The task: among 9 crystals that contain cadmium, find one with a formation energy of -0.970 eV/atom, give or take 0.090 eV/atom. Each candidate is calculated separately with PBE, using VASP 6.6.1. We start from the mean nearest-neighbour distance of the candidates, which earlier calculations provide:

| candidate | structure | mean nearest-neighbour distance (Å) |
|---|---|---|
| HfCdO3 | R32 | 2.1231 |
| CdPb5Se2S4 | C2/m | 2.8698 |
| Ba2ZnCdSe2O2 | Pm | 2.3713 |
| Al4CdCuO8 | F-43m | 1.9562 |
| MgCdGe2O4 | Pm | 1.9447 |
| CdSb | Pmmm | 3.0966 |
| CsNaCd8Bi6 | Pmmm | 3.1403 |
| MgCdS2 | P3m1 | 2.4936 |
| Mg3Zn2Cd3Se3S5 | Cm | 2.4653 |

To choose the next candidate, we use a trend from earlier results for crystals that contain cadmium: where the mean nearest-neighbour distance is larger, the formation energy is mostly higher too.

We start with CdSb, which gives 0.105 eV/atom.

That's above the target. Next is Mg3Zn2Cd3Se3S5, whose mean nearest-neighbour distance is smaller at 2.4653 Å, and it gives -0.916 eV/atom.

So this crystal is the one we were looking for.